**Matching a wanted band gap within crystals of space group Cm**

PBE0 calculations in PySCF, one candidate at a time, seek a band gap of 3.1 eV (within 0.1 eV) among 10 crystals of space group Cm. The structures used here are those relaxed with PBEsol.

The mean atomic mass of each candidate is already known:

| candidate | mean atomic mass (u) |
|---|---|
| Si5Ge3 | 45 |
| YScAlInN4 | 41 |
| SiSn | 73 |
| Ge2Sn2Te3Se | 106 |
| InSbTe3 | 124 |
| Cd2Sn2SeS3 | 80 |
| Al4Sb3As | 69 |
| Al2AsP | 40 |
| GeSnTe2 | 112 |
| Al3SbAsP | 51 |

Earlier results for crystals of space group Cm show that a higher mean atomic mass mostly goes with a smaller band gap. This guides the choice among the candidates.

InSbTe3 comes first and gives 1.3 eV. Too low. Next is Al3SbAsP, whose mean atomic mass is lower at 51 u, giving 2.1 eV. Too low, hence a lower mean atomic mass. YScAlInN4, at 41 u, gives 3.1 eV. With the result inside the tolerance of the target, this crystal is the one sought. The search took three runs.